To find a crystal with a shear modulus of 34.4 GPa, within 2.0 GPa, among 14 crystals of 5 elements, the candidates are calculated successively with SevenNet-l3i5+D3(BJ) in SevenNet. The formation energy of each candidate is known from earlier calculations and is listed below.

| candidate | formation energy (eV/atom) |
|---|---|
| LaYScAlO6 (R3) | −3.36 |
| Na2InH4O4F (P4/nmm) | −1.50 |
| Hg3BiSbS2Cl8 (Cm) | −0.81 |
| KCdHCO3 (P-6m2) | −1.22 |
| Mg4Ti2SiGeO12 (R3) | −2.74 |
| Al4In4Sb4AsP3 (R3m) | −0.18 |
| Ba2Sr3Ta2Nb2O15 (P3m1) | −3.01 |
| Ag2C2SN2O (Pm) | 0.01 |
| BiSb3Te4SeS (Cm) | −0.24 |
| Mg6Zn4CdHgO12 (P1) | −1.92 |
| Sr3TaAl3Si2O14 (P321) | −3.13 |
| RbHf2AlS5O (Amm2) | −1.64 |
| Mg3Ti2ZnSi2O12 (P1) | −2.74 |
| Na2InH4IO4 (P4/nmm) | −1.34 |

The choice is guided by a trend in earlier results for crystals of 5 elements: those with a higher formation energy mostly show a lower shear modulus.

1. The first candidate is Ag2C2SN2O, for which the shear modulus comes out as 5.9 GPa.
2. To raise the result, the search moves to a lower formation energy, selecting Na2InH4IO4 (−1.34 eV/atom). The value obtained is 12.6 GPa.
3. This result is too low, so a crystal with a lower formation energy is taken next: Mg3Ti2ZnSi2O12, with a formation energy of −2.74 eV/atom. It gives 52.9 GPa.
4. A linear estimate from the last two results suggests a formation energy of roughly −2.10 eV/atom. Among the candidates left, Mg6Zn4CdHgO12 (−1.92 eV/atom) is nearest, and its calculation yields 34.3 GPa.

This crystal thus satisfies the criterion, and the search ends here.